### Finding the share of Si replaced by C that gives Si (diamond) a wanted volume per atom

This section searches for the share of Si replaced by C that brings the volume per atom of Si (diamond) to 15.3 Å³, within 0.7 Å³. All runs use PET-OMat-S in UPET 0.3.1. We can only run the calculations at 0, 25, 50, 75 and 100 %.

We begin with a run at 0 %, which gives 20.4 Å³.

I start at one end of the range, and the result is too high. This leaves settings on one side only. With 25 %, the value becomes 14.9 Å³. The search stops here, with two runs in total, because this value matches 15.3 Å³ closely enough.